# Search for a prescribed ionisation energy among films with (100) faces

Among 8 films with (100) faces, we seek one with an ionisation energy of 4.7 eV ± 0.1 eV, computing candidates in turn with LAK using VASP 6.6.1. The underlying crystal structures were obtained by relaxation with PBEsol.

Each candidate's band gap, taken from earlier calculations, is listed in the table.

| candidate | crystal structure | film | band gap (eV) |
|---|---|---|---|
| Mg4ZnO5(100) | – | 9 Å, Mg at the surface | 0.34 |
| Al5Sb3As2(100) | I-4m2 | 8.5 Å | 1.10 |
| GaInS2(100) | Pmn2_1 | 5.7 Å | 1.01 |
| ScInO3(100) | C2/m | 11.5 Å | 2.59 |
| Be4CdSe5(100) | I-4m2 | 7.4 Å | 2.27 |
| HfO2(100) | – | 10 Å, O at the surface | 4.63 |
| NaMgAs(100) | P4/nmm | 10.9 Å | 1.32 |
| PbCl2(100) | Pnma | 15.1 Å | 3.35 |

For films with (100) faces, earlier results link a larger band gap mostly to a higher ionisation energy. This guides the selection. First, HfO2(100) is calculated: 7.6 eV. This is too high, so a crystal with a smaller band gap follows: Mg4ZnO5(100) (0.34 eV), giving 4.5 eV. A straight line through the last two results puts the target at a band gap of about 0.62 eV. Of the remaining candidates, GaInS2(100) (1.01 eV) comes nearest and gives 5.9 eV. The search ends without a match. The results so far and the guiding rule place the wanted band gap between 0.34 eV and 1.01 eV, but no untried candidate falls in this interval. The closest result is that of Mg4ZnO5(100), at 4.5 eV.